This section searches 14 crystals that contain osmium for a minimum direct gap of 1.29 eV within 0.08 eV. Each candidate is calculated in turn with PBEsol in Quantum ESPRESSO.

Previous calculations already determine the volume per atom for every candidate, which the table summarises.

```
candidate        volume per atom (Å³)
OsSi (P2_13)                   13.327
OsAs2 (Pnnm)                   16.894
Sr2OsH6 (Fm-3m)                11.931
Al2Os (I4/mmm)                 13.758
OsSnSe (Pmn2_1)                19.361
Mg2OsH6 (Fm-3m)                 8.046
OsSb2 (Pnnm)                   21.304
OsSnS (Pmn2_1)                 17.866
Ba2OsH6 (Fm-3m)                14.095
OsSnTe (Pmn2_1)                21.677
OsP4 (P2_1/c)                  15.271
Ca2OsH6 (Fm-3m)                10.148
OsSbS (P2_1/c)                 18.331
OsP2 (Pnnm)                    14.545
```

For crystals that contain osmium, earlier results link a larger volume per atom to a mostly smaller minimum direct gap, and the search relies on this link.

We calculate Mg2OsH6 first and obtain 3.25 eV. To bring the result down, we take a crystal with a larger volume per atom, namely OsSnS at 17.866 Å³. Its result is 0.92 eV. The last two results, joined by a straight line, point to a volume per atom of about 16.307 Å³. Among the candidates left, OsAs2 with 16.894 Å³ is nearest, and its result is 0.94 eV. We continue with OsP4, whose volume per atom is smaller at 15.271 Å³, because the last result is too low. This yields 0.93 eV. Contrary to the rule of thumb, OsP4 takes the result further from the target, which shows that the volume per atom is not all that counts. To bring the result up, we take a crystal with a smaller volume per atom, namely Al2Os at 13.758 Å³. Its result is 1.23 eV. This crystal is the one the search looks for, so it ends here.